**Thickness of a film with (001) faces and the ionisation energy of InI (Cmcm)**

For InI (Cmcm), the question is which thickness of a film with (001) faces gives an ionisation energy of 5.242 eV within 0.006 eV. Each run is a PBEsol calculation in VASP 6.6.1. The entries for this crystal cover 7, 9.4, 11.7 and 14.1 Å and no other settings.

First run: 14.1 Å, giving 5.118 eV.

Because the first run, at the end of the range, gave too low a value, all remaining candidates lie on one side. The next is 11.7 Å, with a result of 5.119 eV.

The change was in the right direction but too small. A run further on, at 7 Å, gives 5.239 eV.

This is within the tolerance of the target, and the search ends after three runs.